Finding a crystal with a chosen elastic constant C13 among crystals of four elements

Consider 13 crystals of four elements. Using PBE in the unnamed code, we calculate the elastic constant C13 candidate by candidate until one reaches 76.9 GPa within 4.0 GPa.

The formation energy of every candidate is already known from earlier calculations, and the values are collected in the following table.

```
candidate,formation energy (eV/atom)
Mg2Cd2TeSe3 (P3m1),-0.8485
InBSbAs (R3m),0.1356
Y2ScInN4 (I4/mmm),-1.1844
Zn3Cd2Te3Se2 (R3m),-0.5077
Zr12MnNiTe4 (P-62m),-0.5563
ScZnTlO4 (R3m),-1.8363
Sc3Al2GaN6 (R3),-1.2714
In3BAs2P2 (R3m),0.0178
ZrTiInN (P-6m2),-1.0511
BaNb2PbO6 (P4/mmm),-2.4081
HgPbTeSe (R3m),-0.2498
Zn3HgSe2S2 (P3m1),-0.5762
Rb2PtBr3Cl3 (R3m),-1.1999
```

Earlier results for crystals of four elements show that formation energy and elastic constant C13 mostly move in opposite directions, so that a higher formation energy tends to go with a smaller value of elastic constant C13. We use this to guide the choice among the candidates. Beginning with BaNb2PbO6, we find 111.2 GPa. The value lies above the target, so the next candidate should have a higher formation energy. We take ScZnTlO4, with -1.8363 eV/atom, and obtain 83.9 GPa. We are above the target and therefore move to a higher formation energy. For Sc3Al2GaN6, at -1.2714 eV/atom, we find 115.2 GPa. The step to Sc3Al2GaN6 went against the rule of thumb and away from the target. The formation energy alone does not settle the matter, so we go on. Since the result is too high, we choose Zr12MnNiTe4, whose formation energy of -0.5563 eV/atom is higher. The calculation gives 76.8 GPa. The result meets the condition, so this is the crystal sought, found after four runs.